## AlInBN3 (P2_1): strain along [010] under uniaxial stress required for a given density

At which strain along [010] under uniaxial stress does the density of AlInBN3 (P2_1) come to 5.54 g/cm³, within 0.01 g/cm³? This is determined by calculations with PBEsol in Quantum ESPRESSO 7.5. No settings other than -3.6, -2.4, -1.2 and 0 % can be run.

A first run at -2.4 % gives a value of 5.51 g/cm³.

The result so far is too low, and stretching a crystal usually lowers its density. On that basis the search continues with -3.6 %, which returns 5.54 g/cm³.

This agrees with the target within tolerance, which ends the search.